**Selection among crystals of two elements by longitudinal speed of sound**

A crystal with a longitudinal speed of sound of 7.80 km/s within 0.20 km/s is sought among 15 crystals of two elements. The calculations, performed one candidate at a time, employ rigid-ion Morse in LAMMPS 22 Jul 2025. The mean atomic mass of each candidate, already known, is listed below.

```
candidate          mean atomic mass (u)
SrO (P6_3/mmc)                    51.81
Al2O3 (R-3c)                      20.39
SrO (rock salt)                   51.81
TiO2 (Pa-3)                       26.62
SrO (zinc blende)                 51.81
TiO2 (Pbca)                       26.62
TiO2 (Fd-3m)                      26.62
ZnO (rock salt)                   40.69
ZnO (wurtzite)                    40.69
TiO2 (I4_1/amd)                   26.62
ZrO2 (Pca2_1)                     41.07
MgO (rock salt)                   20.15
BaO (rock salt)                   76.66
CaO (rock salt)                   28.04
SnO2 (Pbcn)                       50.24
```

The choice of the next candidate is informed by earlier results for crystals of two elements, in which the longitudinal speed of sound tends to be lower where the mean atomic mass is higher.

The initial candidate, SrO (P6_3/mmc), returns a longitudinal speed of sound of 4.28 km/s. With the result too low, TiO2 (Pa-3) is selected for its lower mean atomic mass (26.62 u). Its calculated value is 9.24 km/s. The linear estimate based on the preceding two results gives a mean atomic mass of roughly 33.93 u. We therefore calculate CaO (28.04 u), the closest remaining candidate, and obtain 7.80 km/s. Its result meets the target of 7.80 km/s, so this is the crystal that was looked for.